Crystals that contain titanium with a prescribed density

Among 9 crystals that contain titanium, we look for one with a density of 3.93 g/cm³, to within 0.30 g/cm³. Candidates are calculated one after another with SevenNet-l3i5 in SevenNet. The table below gives the known mean atomic mass of each candidate.

| candidate | mean atomic mass (u) |
|---|---|
| Ti2MoN3 (Immm) | 39.0 |
| TiIrO4 (I-4m2) | 50.7 |
| TiTa2C3 (P-3m1) | 74.3 |
| HfTiTa2N4 (P2/m) | 80.5 |
| Ba3ZrTi2O9 (Pmm2) | 49.5 |
| TiNbCo8Mo2 (P3m1) | 67.0 |
| TiAl (P4/mmm) | 37.4 |
| Sr2TiSnO6 (P4/mbm) | 43.8 |
| Mg2ZrTiO6 (Amm2) | 28.4 |

For crystals that contain titanium, earlier results indicate that the density is mostly higher where the mean atomic mass is higher. The choice of candidates follows this trend. We start with TiIrO4. The result is 6.85 g/cm³. To lower the result, TiAl is taken next, with a lower mean atomic mass of 37.4 u. It gives 3.83 g/cm³. The result is within the tolerance, so this is the crystal that was looked for.